The problem is to find the thickness of a hydrogen-capped film with (11-20) faces at which the ionisation energy of Si (P6_3/mmc) reaches 4.83 eV, within 0.04 eV. Calculations with PW91 in SIESTA are used to answer it. All structures entered the calculations in the form obtained from an earlier relaxation with PBEsol. Only the settings 3.8, 5.7, 7.7 and 9.6 Å may be used for runs. Intermediate values are not accessible.

The calculation at 7.7 Å, our starting point, gives 5.00 eV. The result lies above the target. To learn in which direction to move, we make a second run at 3.8 Å and obtain 5.70 eV. Since the last step went the wrong way, we reverse direction and try 9.6 Å. This gives 4.84 eV. The result therefore meets the target within the tolerance. In total, three runs were needed.